This section looks for the pressure that gives LaCo5 (P6/mmm) a maximum atomic spin moment of 1.426 μB, within 0.005 μB. All runs use PBEsol in VASP. Calculations are available only at 0, 3, 6, 9 and 12 GPa.

The first run is at 0 GPa. It gives 1.449 μB.

A value that is too high came from the first run. That run used a setting at the end of the range. The remaining candidates all lie on one side. 3 GPa comes next. The result is 1.423 μB.

The result matches the target of 1.426 μB within the tolerance. No further run is needed.